The task: find the biaxial strain in the (111) plane at which CuBC4N4 (P-43m) has a strain normal to the plane of −4.2 %, give or take 0.4 %. Calculations with LDA, run in GPAW 26.7.0, will answer it. Before you choose, check which settings are available. The calculations exist only for -2.4, -1.2, +1.2 and +2.4 %.

Our first try is at −1.2 %, and it gives 1.9 %.

So far the value is too high. Since a crystal that is stretched in a plane usually gets thinner across it, the next setting should lie on the side this points to, so we try +2.4 %. It gives −4.2 %.

This result is close enough to the target of −4.2 %, and the search stops here after two runs.